Among 14 crystals that contain arsenic, the workflow searches for one with a density of 5.8 g/cm³ within 0.1 g/cm³. The density is obtained from PBEsol+D3(BJ) calculations in GPAW, one candidate at a time. The following table gives the mean atomic mass of every candidate, which is known in advance.

| candidate | structure | mean atomic mass (u) |
|---|---|---|
| In2CdSnAs2P2 | Fmm2 | 84.07 |
| Ga3SbAsP | Pmm2 | 72.80 |
| B3SbAsP | P3m1 | 43.35 |
| Al2In2SbAsP2 | Pm | 67.78 |
| AlBAs2 | R3m | 46.91 |
| ZnGeAsP | P3m1 | 60.98 |
| InAs | wurtzite | 94.87 |
| Ga3SbAsP | P3m1 | 72.80 |
| Ga2InAs3 | P3m1 | 79.84 |
| Al4GaInAs6 | C222 | 61.83 |
| GaAlAs2 | R3m | 61.64 |
| Al2SbAs | R3m | 62.66 |
| AlGaIn2As3P | Cm | 72.76 |
| In2SbAs | P-4m2 | 106.58 |

Previous results for crystals that contain arsenic point to a common trend, in which candidates with a higher mean atomic mass mostly have a higher density. This trend is used to pick the next candidate.

The first candidate is In2CdSnAs2P2, with a calculated density of 5.4 g/cm³.

To bring the value up, the next candidate should have a higher mean atomic mass. The choice is InAs, at 94.87 u, which gives 5.8 g/cm³.

This crystal is the one that was looked for, so the search ends here.